This section asks one question. What biaxial strain in the (001) plane gives In6AsP5 (C222) a mean nearest-neighbour distance of 2.557 Å, within 0.002 Å? Runs with PBEsol in VASP 6.6.1 settle it. The available settings are -2.4, -1.2, 0, +1.2 and +2.4 %. No others can be used.

The first run, at 0 %, gives 2.553 Å.

The current result is too low. Because stretching a crystal usually moves its atoms apart, the search turned to +1.2 %, which gave 2.563 Å. Two neighbouring settings, 0 % and +1.2 %, bracket the target of 2.557 Å. Their results both fall outside the tolerance. No other settings lie between them. The best is 0 %, with 2.553 Å. Interpolating in a straight line gives about +0.5 %.